# Adjusting the biaxial strain in the (0001) plane to obtain a chosen density for InAlSb2 (R3m)

This study searches for the biaxial strain in the (0001) plane that brings the density of InAlSb2 (R3m) to 4.883 g/cm³, to within 0.010 g/cm³, using r2SCAN calculations in VASP. Runs can be performed at -2, -1, 0, +1 and +2 %, and at no settings in between.

The search begins at 0 %, with a result of 4.957 g/cm³. At this point the result is too high. It is known that stretching a crystal usually lowers its density. This points the search toward +1 %, where the value is 4.885 g/cm³. That value is close enough to the target of 4.883 g/cm³, and no further runs are needed.